We searched 12 crystals that contain gallium for a minimum direct gap of 3.321 eV within 0.100 eV, calculating one candidate at a time with B3LYP in VASP. Structures were relaxed beforehand with PBE.

The mean atomic mass is already known for all candidates:

```
candidate          mean atomic mass (u)
GaCuSeS (Cc)                      61.08
GaIn3As4 (P-43m)                  89.23
GaIn5P6 (P3m1)                    69.14
Ga3SbAsP (Imm2)                   72.80
AlGaInAs3 (P3m1)                  72.72
GaIn3P4 (P-43m)                   67.26
ScGaBN3 (P3m1)                    27.92
GaN (wurtzite)                    41.87
YScGaN3 (P3m1)                    40.93
AlGaSbP (R3m)                     62.36
AlGaN2O8 (C2)                     21.06
GaP (zinc blende)                 50.35
```

Earlier results for crystals that contain gallium show that those with a higher mean atomic mass mostly have a smaller minimum direct gap, which guides the choice.

The first candidate is AlGaInAs3, with a minimum direct gap of 0.938 eV.

Below the target, hence GaN next, whose mean atomic mass of 41.87 u is lower. Result: 3.361 eV.

That is within tolerance. This crystal is the one looked for, and the search ends.